Tuning the mean nearest-neighbour distance of B2AsN (P-4m2) by biaxial strain in the (001) plane

The biaxial strain in the (001) plane is sought at which B2AsN (P-4m2) has a mean nearest-neighbour distance of 1.81 Å, with a tolerance of 0.01 Å. Calculations with r2SCAN in VASP 6.6.1 decide the question. Calculations are available only at the following settings: -2, -1, 0, +1 and +2 %.

The first run, at +1 %, gives 1.79 Å. Present result: too low. Relevant relation: stretching a crystal usually moves its atoms apart. Next setting: +2 %. Result at +2 %: 1.81 Å. The result lies within the tolerance, so the search ends here.